# Which of the crystals of three elements reaches a target net spin moment per atom

We search among 9 crystals of three elements for one with a net spin moment per atom of 1.48 μB within 0.05 μB, computing one candidate at a time with HSEsol in the unnamed plane-wave code. The table below lists the mean nearest-neighbour distance of each candidate from earlier calculations.

| candidate | structure | mean nearest-neighbour distance (Å) |
|---|---|---|
| Zn2Ni5Cu | I4/mmm | 2.476 |
| Fe2NiPt5 | I4/mmm | 2.689 |
| Cr2AlN | P6_3/mmc | 2.170 |
| TiVO4 | P2_12_12_1 | 1.810 |
| MnFe2Pt5 | I4/mmm | 2.725 |
| Fe2CoSn | F-43m | 2.590 |
| Fe2PtSn | F-43m | 2.677 |
| Fe2PdPt5 | I4/mmm | 2.722 |
| Fe2CoPt5 | I4/mmm | 2.697 |

Earlier results for crystals of three elements show that those with a larger mean nearest-neighbour distance mostly have a larger net spin moment per atom. This guides the choice of the next candidate.

For Fe2NiPt5, the first candidate, we obtain a net spin moment per atom of 1.36 μB. Too low. Next comes MnFe2Pt5, with a larger mean nearest-neighbour distance of 2.725 Å. We obtain 1.60 μB. This is too high, so we take a crystal with a smaller mean nearest-neighbour distance next: Fe2CoPt5, whose mean nearest-neighbour distance is 2.697 Å. It gives 1.46 μB. This crystal is the one the search looks for, and the search ends after three runs.